We looked for the biaxial strain in the (100) plane that brings the in-plane stress of WMo (Cmmm) to -6.124 GPa, with a tolerance of 1.000 GPa, using EAM in LAMMPS. The calculations could be done at -2, -1, +1 and +2 % only.

At -2 %, the result is -10.900 GPa. So far the value is too low. We know that more stretching needs more tensile stress, so the next step was +1 %, which gave 5.299 GPa.

A straight line through the last two runs reaches the target at about -1.1 %. The nearest setting we can use is -1 %, and it gives -5.470 GPa. This meets the target of -6.124 GPa within the tolerance, which ends the search.